Among 11 crystals that contain sulfur, we look for one whose transverse speed of sound equals 2.99 km/s within 0.06 km/s. SevenNet 0.13.0 calculates the transverse speed of sound at the SevenNet-0+D3(BJ) level for one candidate at a time.

Earlier calculations give the volume per atom of each candidate, as listed below.

```
candidate                  volume per atom (Å³)
K3NaS2O8 (P-3m1)                          14.61
MgCdS2 (R3m)                              23.69
CaWS4 (I4_1/a)                            23.28
CsRbS (P4/nmm)                            39.02
CuInS2 (Ama2)                             20.80
CdS (wurtzite)                            25.31
Ba2Hf2S5O (I4/mmm)                        22.68
LiBS2 (I-42d)                             14.59
BaHfS3 (cubic perovskite)                 24.48
CdHg4S5 (I-4m2)                           25.90
CuBSeS (I2_12_12_1)                       15.07
```

Earlier results for crystals that contain sulfur show that a larger volume per atom mostly goes with a lower transverse speed of sound. This guides the choice of the next candidate.

First, MgCdS2 yields 2.25 km/s. That is too low, so the next candidate has a smaller volume per atom: CuBSeS, at 15.07 Å³. It gives 2.48 km/s. The value undershoots, so we select LiBS2, whose volume per atom of 14.59 Å³ is smaller. This gives 3.02 km/s. This crystal satisfies the target of 2.99 km/s within the tolerance, and the search closes after three runs.